# Zr3HfN4 (Cmmm): lattice parameter c against share of N replaced by C

Runs with PBE in Quantum ESPRESSO 7.5 are used to find the share of N replaced by C at which Zr3HfN4 (Cmmm) reaches a lattice parameter c of 3.240 Å. A deviation of up to 0.004 Å is accepted. Runs are possible only at 0, 25, 50, 75 and 100 %.

The search begins with a run at 25 %, which gives 3.257 Å.

This is too high. One run does not show which way to go. A second run at 50 % gives 3.282 Å.

A straight line through the two latest points suggests 8 %. Running at 0 %, as close as the settings allow, gives 3.239 Å.

This result meets the target. The search stops after three runs.